### Finding the share of N replaced by C that gives TaNbN2 (Pmm2) a chosen lattice parameter a

Which share of N replaced by C gives TaNbN2 (Pmm2) a lattice parameter a of 2.8577 Å, within 0.0009 Å? We answer this with PBEsol calculations in VASP 6.6.1. We treat the settings as a discrete list: 0, 6.25, 12.5 and 25 %. A run at any value outside this list is not possible.

At 12.5 %, our first run yields 2.8594 Å. The result is above the target. To find the direction, we run at 6.25 % as well, and obtain 2.8619 Å. That moves us away from the target. We turn round and run at 25 %, which gives 2.8549 Å. We find no setting within the tolerance. The results for 12.5 % and 25 % enclose the target, 2.8577 Å, and 12.5 % lies closest at 2.8594 Å. Drawing a straight line between the two, we estimate the target at about 17.2 %.